**The band gap of crystals that contain oxygen and the search for a target value**

Which of 13 crystals that contain oxygen has a band gap of 6.00 eV, within 0.20 eV? To answer this, the band gap was calculated one candidate at a time using r2SCAN+D3(BJ) in GPAW 26.7.0. These calculations start from crystal structures which had been relaxed with PBEsol beforehand. The mean atomic mass of every candidate is already known and is listed in the table below.

```
candidate	mean atomic mass (u)
MgZnO2 (P-4m2)	30.4
SiGeN2O (Cc)	28.9
Li2HClO (Pnma)	13.3
ZnCdSn2O6 (R3)	51.1
Si2GeO6 (C222)	25.0
SiGeO4 (P6_3)	27.5
SnSiO4 (P2_1)	35.1
Mg2SiO4 (spinel)	20.1
LiCu3O2 (R-3m)	38.3
Sr2SnO4 (I4/mmm)	51.1
SiO2 (P6_222)	20.0
BaO2 (I4/mmm)	56.4
MgZn2O3 (I4/mmm)	33.8
```

For crystals that contain oxygen, earlier results indicate that a higher mean atomic mass usually goes together with a smaller band gap. This helped in deciding which candidate to try. The first calculation was done for MgZn2O3, and the result is 2.25 eV. Since the result is too low, I chose a crystal with a lower mean atomic mass next, namely Li2HClO (13.3 u), and it gives 5.82 eV. This is close enough to the target of 6.00 eV, so this crystal is the one that was sought, found after two runs.